## Searching crystals of space group R3 for a crystal of given band gap

The task is to find which of 12 crystals of space group R3 reaches a band gap of 3.500 eV ±0.100 eV. Candidates are run one by one with WC in FLEUR. Relaxation was done separately, with PBEsol.

The mean atomic mass is already known for each candidate:

```
candidate,mean atomic mass (u)
Co3MoGe4,70
MgZnGe2O6,33
ScAlIn2O6,40
Mg2SiSnO6,29
MgCdGeSnO6,42
Sc2AlInO6,33
TiCd2SnO6,49
Mn3MoGe4,69
Li7HfO6,23
AlGa2InS6,47
Y2ScAlO6,35
Co4Si3Ge,49
```

The choice uses a trend from earlier results for crystals of space group R3: where the mean atomic mass is higher, the band gap is mostly smaller. First candidate MgZnGe2O6, result 2.948 eV. Fell short. Next, Mg2SiSnO6, whose mean atomic mass is lower at 29 u, gives 3.518 eV. That is the one, so no further candidates need to be checked.